**Finding the biaxial strain in the (10-10) plane that gives CdTe (wurtzite) a chosen band gap**

For CdTe (wurtzite), which biaxial strain in the (10-10) plane gives a band gap of 0.50 eV? Within 0.01 eV is close enough. Calculations with LDA in CP2K will tell. We can only run the calculations at 0, +1, +2 and +3 %.

Run one, at +3 %, returns 0.40 eV. Starting at an extreme setting gave a value that was too low. Only one direction is now open. The next run uses +1 % and returns 0.60 eV.

From the last two runs, a linear estimate gives roughly +2.0 %. The closest setting we can use is +2 %. There the value is 0.50 eV. That lies within the tolerance. The search is complete after three runs.